To find out at which biaxial strain in the (010) plane the minimum direct gap of LuScTaNbO8 (P2) equals 3.203 eV to within 0.030 eV, a series of PBE calculations was run in CP2K. Only the settings 0, +1.5, +3 and +4.5 % were available for the runs.

The first run, at 0 %, gives 3.593 eV. Run one used an end setting and came out too high. That leaves settings on one side only. Next is +3 %, which gives 3.309 eV. A straight line through the last two runs reaches the target at about +4.1 %, so the next run was made at the nearest available setting, +4.5 %, which gives 3.141 eV. Neither +3 % nor +4.5 % meets the tolerance, although the target of 3.203 eV lies between their results and the two settings are neighbours. The closest result is 3.141 eV, from +4.5 %. Drawing a straight line between both results gives about +3.9 % for the target.